## Finding a crystal with a given transverse speed of sound among crystals of four elements

We search 16 crystals of four elements for a crystal whose transverse speed of sound is 2.1 km/s to within 0.1 km/s. Each candidate is calculated separately with MACE-MPA-0, using MACE 0.3.16. Earlier calculations provide the mean nearest-neighbour distance of all candidates, listed here.

```
candidate     structure  mean nearest-neighbour distance (Å)
Ba2LuNbO6         Fm-3m                                 2.24
BaCaRu2O6        P4/mmm                                 2.14
Sr2CaPbO         P4/mmm                                 2.74
ZrTiV2O8             P1                                 1.89
Mg2ZnGeO4        P4/mmm                                 2.20
NaLuBiI          P4/mmm                                 3.11
InNi2AgSb          P3m1                                 2.62
Ti2Nb2CN             Pm                                 2.13
TiMnBiAs           P3m1                                 2.64
TaNbCr2O8          C222                                 2.00
CoPd2PtSi4           Pm                                 2.37
SnPbBi2O6           R-3                                 2.20
TiVMo2N4           P3m1                                 2.13
Cs3RbPb4Br12         Pm                                 3.15
PdPt5Si5Ge         Pmm2                                 2.44
NaLuZr2O6         Fm-3m                                 2.24
```

The choice is guided by earlier results for crystals of four elements, in which a larger mean nearest-neighbour distance mostly goes with a lower transverse speed of sound.

First, CoPd2PtSi4 is calculated, with a result of 2.8 km/s. Since the result is above the target, the next candidate should have a larger mean nearest-neighbour distance. We choose InNi2AgSb (2.62 Å), which gives 2.1 km/s. The result is within the tolerance, so this is the crystal we were looking for.